Finding the thickness of a film with (11-20) faces at which TiSiC2 (R3m) reaches a target surface energy

The question addressed here is which thickness of a film with (11-20) faces brings the surface energy of TiSiC2 (R3m) to 1.910 J/m², to within 0.002 J/m², and it is answered by a series of PBE calculations with GPAW 26.7.0. The setup permits computations at 4.8, 6.4, 8 and 9.6 Å, and no further settings are included in the series.

The first run, at 9.6 Å, gives 1.868 J/m². The extreme setting used in the first run produced a value that was too low, which leaves only one side of the range open. The run with 6.4 Å follows and gives 1.911 J/m². That is close enough to the target, so the search stops at this point, having taken two runs.